Finding a crystal with the right net spin moment per atom among films that contain ruthenium

The question here is which of 16 films that contain ruthenium has a net spin moment per atom of 0.4 μB, within 0.1 μB. We calculate the net spin moment per atom one candidate at a time with PBEsol in Quantum ESPRESSO 7.5. The table below lists the density of states near the Fermi level for each candidate, taken from earlier calculations.

| candidate | crystal structure | film | DOS within 0.2 eV of the Fermi level (states/eV per atom) |
|---|---|---|---|
| Nb2Ru3O10(001) | – | 8 Å, Nb at the surface | 0.4 |
| CoRu3(100) | Imm2 | 4.0 Å | 1.4 |
| Fe2PdRu(110) | P4/mmm | 4.2 Å | 1.5 |
| ScTaFeRu(110) | P4mm | 6.6 Å | 1.0 |
| CrRu2Si(110) | Heusler | 6.2 Å | 1.1 |
| FeIrRu(0001) | – | 13 Å, Fe at the surface | 1.2 |
| CoIrRu(0001) | – | 13 Å, Co at the surface | 1.3 |
| V2FeRu(110) | P4/mmm | 6.2 Å | 1.1 |
| CoNi2CuRu(001) | – | 12 Å, Ru at the surface | 1.3 |
| FeNi2Ru(001) | – | 9 Å, Ru at the surface | 1.2 |
| Fe3RuSi4(001) | – | 9 Å, Ru at the surface | 0.9 |
| Al4CoPtRu2(110) | P4/mmm | 4.2 Å | 1.1 |
| Fe2Ni2Ru(110) | – | 8 Å, Ru at the surface | 1.1 |
| CoRu(0001) | – | 8 Å, Co at the surface | 1.4 |
| Fe2RuPb(110) | Heusler | 8.7 Å | 1.1 |
| Co2RhRu2(11-20) | R3m | 6.5 Å | 1.4 |

Among films that contain ruthenium, earlier results show that a higher density of states near the Fermi level mostly comes with a larger net spin moment per atom. This guides which candidate we try next.

We start with Nb2Ru3O10(001), and its net spin moment per atom comes out as 0.1 μB. With the value below the target, Fe3RuSi4(001) is tried next for its higher density of states near the Fermi level of 0.9 states/eV per atom. The result is 0.1 μB. This is below the target. The next crystal is ScTaFeRu(110), whose density of states near the Fermi level of 1.0 states/eV per atom is higher. It gives 0.2 μB. As the result falls short of the target, CrRu2Si(110), with a higher density of states near the Fermi level of 1.1 states/eV per atom, is calculated next and gives 0.5 μB. This is the crystal we were looking for, so the search ends here.